Which of 14 films that contain oxygen has an ionisation energy of 3.034 eV, within 0.100 eV? We calculate the ionisation energy with r2SCAN+rVV10 in the unnamed code, one candidate at a time.

The following table collects the band gap of the candidates, as earlier calculations give it.

```
candidate	crystal structure	film	band gap (eV)
NaCoO2(11-20)	R-3m	7.2 Å	0.41
TaInO4(001)	P2/c	7.8 Å	3.21
Nb2O5(010)	Pmmn	19.3 Å	1.60
MgSiO3(110)	Cmcm	10.3 Å	4.12
ScAl2InO6(010)	P2_1/c	10.3 Å	2.64
AlWO4(110)	C2/m	4.8 Å	1.31
Ca2SnO4(100)	Pbam	11.5 Å	2.12
Ti3Pb2O8(110)	C2/m	16.0 Å	2.29
Na2GaCoO4(010)	C2/m	5.9 Å	0.82
LaY3O6(11-20)	P3m1	7.4 Å	3.20
Mg2ZnO3(010)	Immm	4.3 Å	2.89
SrW2O6(010)	C2/m	4.4 Å	2.97
CdO(001)	P4_2/mnm	7.2 Å	0.83
Ca4P2O(100)	I4/mmm	11.3 Å	0.34
```

The choice follows a trend from earlier results for films that contain oxygen: those with a larger band gap mostly have a higher ionisation energy.

We begin with TaInO4(001) and obtain 6.905 eV. The result lies above the target. We therefore turn to Ca4P2O(100), whose band gap of 0.34 eV is smaller, and obtain 3.000 eV. That matches the target of 3.034 eV, and the search stops after two runs.